### Screening crystals of space group Cm for a chosen value of the volume per atom

Among 17 crystals of space group Cm, the aim is to find one with a volume per atom of 13.3 Å³, within 0.9 Å³, calculating one candidate at a time with LDA in SIESTA 5.4.2. Already known for all candidates, the mean atomic mass is collected in the table below.

```
candidate,mean atomic mass (u)
Nb2WMoS8,60.2
HfGeSn2As4,98.5
Ga2AsP,61.3
In4As3P,89.4
Ga4SbAsP2,67.2
Si2SnC2,39.8
AlGa3P2N2,40.8
Bi2Sb2Te5Se,137.8
Na2HgSnSe3S,79.3
Mg3SnO4,32.0
PtIrTe2S2,117.8
WMo4As4P,89.8
Rb3Ge3I6BrCl2,92.4
MgZnSi2O6,24.2
Cs2Pb2Br3Cl3,102.6
MgZn3O4,35.6
Ge2Sn2SeS3,69.7
```

For crystals of space group Cm, earlier results indicate that a higher mean atomic mass usually comes with a larger volume per atom. The search uses this as a guide.

Starting with MgZnSi2O6, the calculation gives 9.8 Å³. The result is too low, so the next candidate should have a higher mean atomic mass: Si2SnC2, at 39.8 u, which gives 14.0 Å³. Since the result is close enough to the target of 13.3 Å³, this is the crystal sought, found after two runs.